This section asks which of 12 crystals that contain gallium reaches a longitudinal speed of sound of 10.57 km/s, to within 0.20 km/s. Candidates are calculated one by one with PBEsol in the unnamed plane-wave code.

Earlier calculations give the mean nearest-neighbour distance of every candidate. These values are collected in the table below.

| candidate | structure | mean nearest-neighbour distance (Å) |
|---|---|---|
| Al4GaInAs2P4 | C2 | 2.4002 |
| Ba2GaOsO6 | Fm-3m | 2.1460 |
| GaInTe2 | I4/mcm | 2.8262 |
| TaGaO4 | C2/m | 1.8899 |
| AlGaBiP | P3m1 | 2.4623 |
| AlGa5N6 | P3m1 | 1.9312 |
| Al2GaB3N6 | P3m1 | 1.6588 |
| Ga2BP3 | Cmc2_1 | 2.0974 |
| SrGa2Ir3 | P6/mmm | 2.6435 |
| AlGaInN3 | Cm | 1.9420 |
| Sc2GaN3 | Immm | 2.1671 |
| GaIn5As6 | P31m | 2.5579 |

Within crystals that contain gallium, earlier results show a trend. Those whose mean nearest-neighbour distance is larger mostly have a longitudinal speed of sound that is lower. This trend guides which candidate is taken next.

The search starts with SrGa2Ir3, which gives 4.64 km/s.

Since the result is too low, Al2GaB3N6 is chosen next for its smaller mean nearest-neighbour distance of 1.6588 Å. It yields 10.46 km/s.

This crystal is therefore the one that was sought.